The question was at which biaxial strain in the (001) plane the band gap of LiCl (rock salt) reaches 6.220 eV, within 0.020 eV. I answered it with PBEsol calculations in GPAW. Only 0, +1.2, +2.4 and +3.6 % are available as settings for these runs.

At 0 %, the first result was 6.333 eV. After the first result came back too high at an end of the range, the search could only go one way. +2.4 % was next in line and returned 6.106 eV.

A linear estimate from the last two runs gives about +1.2 %. Running at +1.2 %, the nearest setting available, gave 6.219 eV. That was close enough, so the search ended after three runs.

For reference, here are all of these runs in a table, in the order they were done.

```
strain (%)  band gap (eV)
0                   6.333
2.4                 6.106
1.2                 6.219
```